Target minimum optical phonon frequency 25 cm⁻¹, tolerance 2 cm⁻¹, among 11 crystals of space group R3m that contain selenium. Calculations one candidate at a time, PBE in the unnamed code.

Mean nearest-neighbour distance of each candidate, from earlier calculations:

| candidate | mean nearest-neighbour distance (Å) |
|---|---|
| Hg5Te3Se2 | 2.78 |
| NbAu3Se3S | 2.47 |
| Zn2Cd2Te3Se | 2.68 |
| HgPbTeSe | 2.84 |
| MgCdSe2 | 2.62 |
| CdHgTeSe | 2.75 |
| TiZnSeC | 2.08 |
| Ge4SeS7 | 2.45 |
| VAu3Se3S | 2.40 |
| Tl3AsSe3 | 2.76 |
| Zn2SeS | 2.39 |

Guide for the search: in crystals of space group R3m that contain selenium, earlier results pair a larger mean nearest-neighbour distance mostly with a lower minimum optical phonon frequency.

First run on Zn2SeS: 62 cm⁻¹. A larger mean nearest-neighbour distance should lower the result. Candidate CdHgTeSe (2.75 Å) gives 26 cm⁻¹. This crystal is the one sought. Search complete.